The band gap of Ga3Se2S (single layer) depends on the biaxial strain in its plane, and the task is to find the setting at which it equals 1.7 eV within 0.1 eV. All calculations use AM05 in SIESTA. The crystal structures used here had been relaxed beforehand with PBE. The calculations are possible at the settings -1.5, 0, +1.5 and +3 % and at no others.

Starting at 0 %, the calculation returns 2.0 eV.
Because the result is too high and a single run cannot reveal the direction to take, a further calculation follows at +1.5 %. It gives 1.7 eV.
This is close enough to the target to end the search, which took two runs in total.